### Finding a target band gap among crystals of space group Ia-3

Among 11 crystals of space group Ia-3, we look for a band gap of 2.490 eV. A deviation of up to 0.100 eV is accepted. Candidates are calculated one by one with PBE, using VASP. Earlier calculations give the volume per atom of each candidate:

```
candidate  volume per atom (Å³)
Zn3As2                     21.2
Si                         18.4
Zn3P2                      18.8
Cd3As2                     26.9
Mg3As2                     24.2
Ge                         21.9
Lu2O3                      14.3
Y2O3                       15.1
Ga2O3                      10.4
C                           5.6
In2Se3                     27.8
```

Earlier results for crystals of space group Ia-3 show that a larger volume per atom mostly goes with a smaller band gap. This guides the choice.

First candidate: Ge. Result: 0.000 eV. The result is below the target. Next: a crystal with a smaller volume per atom, namely Ga2O3 (10.4 Å³). Result: 2.203 eV. Below the target. Next candidate: C, with a smaller volume per atom of 5.6 Å³. Result: 2.459 eV. That matches the target. The search stops here.